This search looks for the strain along [100] under uniaxial stress that gives Sr2TiNbO6 (I4/m) a transverse strain of -0.49 %, within 0.05 %. All runs use r2SCAN in VASP 6.6.1. Only a fixed set of settings is available for runs, namely -2, -1, +1 and +2 %.

The first result, at +1 %, is -0.25 %. So far the result is too high. The physics helps here: a crystal that is stretched in one direction usually shrinks across it. Following that, we go to +2 %, which gives -0.50 %. With that, the result is inside the tolerance and no further runs are needed.